Among 8 crystals of space group I4mm, one with a maximum atomic spin moment of 3.0 μB ± 0.1 μB is sought. Each candidate is calculated in turn, using LAK in VASP 6.6.1. Before these calculations, all structures had been relaxed with PBE. Previously calculated densities of states near the Fermi level of the candidates are as follows.

| candidate | DOS within 0.2 eV of the Fermi level (states/eV per atom) |
|---|---|
| FeCoPd | 0.57 |
| CoNiPd | 0.87 |
| CoCuRu | 0.86 |
| HfNbCrN3 | 0.33 |
| CoCuPt | 0.46 |
| AlCoRu | 0.60 |
| CoPdPt | 0.58 |
| CoNiCu | 0.67 |

Among crystals of space group I4mm, a higher density of states near the Fermi level mostly goes with a smaller maximum atomic spin moment, according to earlier results. The search uses this.

CoPdPt is calculated first: 2.3 μB.

The value is too low. HfNbCrN3, with a lower density of states near the Fermi level of 0.33 states/eV per atom, comes next and gives 3.0 μB.

This crystal is the one sought. Search complete.